**Finding the pressure at which CoRhAs (P-62m) reaches a chosen density**

The task is to find the pressure at which CoRhAs (P-62m) has a density of 9.50 g/cm³, allowing a deviation of 0.01 g/cm³. To do so, we perform calculations with MACE-MPA-0 in MACE. It should be kept in mind that runs are possible at 0, 2, 4 and 6 GPa and at no other settings.

To begin with, we try 4 GPa, and the result is 9.59 g/cm³. Our result is too high, and we use what is known to decide the next step. As pressure raises the density, the appropriate setting is 2 GPa. With it we obtain 9.50 g/cm³. Since this value is close enough to the target of 9.50 g/cm³, the search is complete. It took two runs.